The task was to find the pressure that brought the change in volume per atom of Nb3Ru2N5 (R-3m) to -2.2 %, within 0.1 %. Calculations were done with PBE in the unnamed plane-wave code. Runs were possible only at 3, 6, 9 and 12 GPa.

A first run at 9 GPa gave -3.2 %.
As the value was too low and the direction unclear, we made a second run at 12 GPa. The result was -4.1 %.
From a straight line through the last two points, the target lay at about 5.7 GPa. The run at 6 GPa, the nearest setting, gave -2.2 %.
It was within the tolerance, so the search stopped there.